## Search among films that contain carbon for a target electron affinity

Goal: find among 11 films that contain carbon a crystal whose electron affinity is 1.76 eV, within 0.10 eV. Each candidate was calculated separately with PBE in CP2K.

The band gap of each candidate was already known from earlier calculations and is listed below.

\begin{tabular}{lrrr}
\hline
candidate & crystal structure & film & band gap (eV) \\
\hline
K3Ca3C3S2O7F3(11-20) & – & 8 Å, S at the surface & 3.29 \\
AlInTeC(11-20) & R3m & 7.2 Å & 0.67 \\
SiSnC2(10-10) & P6\_3mc & 5.8 Å & 0.40 \\
Al2CS(11-20) & P3m1 & 3.5 Å & 1.82 \\
CO2(001) & P4\_12\_12 & 12.7 Å & 5.58 \\
KCaCO3F(11-20) & – & 8 Å, O at the surface & 3.85 \\
Ag4GeCS6(010) & Cm & 17.7 Å & 0.81 \\
BaCO3(11-20) & R3m & 10.8 Å & 3.92 \\
TiSiC2(11-20) & R3m & 6.4 Å & 0.73 \\
SiSn2C(11-20) & P3m1 & 7.8 Å & 0.46 \\
In2CS(11-20) & R3m & 7.7 Å & 0.55 \\
\hline
\end{tabular}

We used a trend from earlier results for films that contain carbon: those with a larger band gap mostly have a smaller electron affinity.

We started with SiSnC2(10-10), which gave 4.38 eV. This was too high, so a crystal with a larger band gap came next: BaCO3(11-20), whose band gap is 3.92 eV. It gave 1.19 eV. From a linear estimate through the last two results, the target lay near a band gap of 3.29 eV. Of the candidates left, K3Ca3C3S2O7F3(11-20) came closest with 3.29 eV. It gave 1.95 eV. Following a straight line through the last two points, we aimed for a band gap of about 3.45 eV. The nearest remaining crystal, KCaCO3F(11-20) at 3.85 eV, gave 1.81 eV. That matched the target of 1.76 eV, and no further crystals were checked.